I want to know at what pressure the density of H4CSN2 (Pnma) comes to 1.746 g/cm³, within 0.020 g/cm³, and I determine this from HSE06+D3 calculations run in VASP. Only the following settings can be run: 0, 1.5, 3 and 4.5 GPa.

The first run, at 0 GPa, gives 1.451 g/cm³.

It is known that pressure raises the density. The value I have is too low, so I stepped to 3 GPa on the appropriate side and obtained 1.733 g/cm³. This is close enough to the target of 1.746 g/cm³, and the search ends after two runs.